### Finding the pressure that gives Sr4ScNbSe8 (C2/m) a target lattice parameter c

The question is which pressure brings the lattice parameter c of Sr4ScNbSe8 (C2/m) to 9.9510 Å within 0.0200 Å. I calculate this with PBE in VASP. The available settings are 0, 2, 4 and 6 GPa, and I have no runs between them.

The run at 0 GPa comes first and gives 10.2338 Å. The last result was too high. Since pressure usually shortens the lattice parameters, the target lies toward 2 GPa, and that run gave 10.0729 Å. A linear estimate gives about 3.5 GPa. The nearest setting to that is 4 GPa, where the result is 9.9477 Å. It meets the target of 9.9510 Å within the tolerance, so I made no further runs.

The following table gives every run from the steps above, listed in the order I ran them.

```
pressure (GPa)    c (Å)
0               10.2338
2               10.0729
4                9.9477
```